Using PET-MAD-S 1.6 in UPET, we search for the biaxial strain in the (001) plane that gives GaInAsP (Cm) a mean nearest-neighbour distance of 2.4445 Å, within 0.0010 Å. The settings available for the runs were -2.25, -1.5, -0.75 and 0 %, and no others.

The search begins at −1.5 %, with a result of 2.4303 Å. The value so far is too low. Since stretching a crystal usually moves its atoms apart, the next setting should lie on the side that corrects this, so we try 0 %, which gives 2.4450 Å. The result is within the tolerance, so the search is complete after two runs in total.